This search looks for the number of layers at which the minimum direct gap of SnF4 (I4/mmm) equals 4.61 eV, with a tolerance of 0.04 eV. The calculations are done with r2SCAN+D3(BJ) in VASP. No setting other than 1, 2, 3 and 4 layers is available for a run.

At 3 layers, the starting point, the result is 4.37 eV. A second point is needed, as the first is too low and says nothing about the trend. At 4 layers the value is 4.27 eV.

The change was in the wrong direction. A run at 1 layer, on the other side, gives 5.11 eV. The target is bracketed by the runs at 1 layer and 3 layers. The run at 2 layers, which lies between them, gives 4.61 eV. The target was 4.61 eV. This result is within the tolerance, so no further run is needed.

The table gives every run in order of execution.

```json
[
  {"layers": 3, "minimum direct gap (eV)": 4.37},
  {"layers": 4, "minimum direct gap (eV)": 4.27},
  {"layers": 1, "minimum direct gap (eV)": 5.11},
  {"layers": 2, "minimum direct gap (eV)": 4.61}
]
```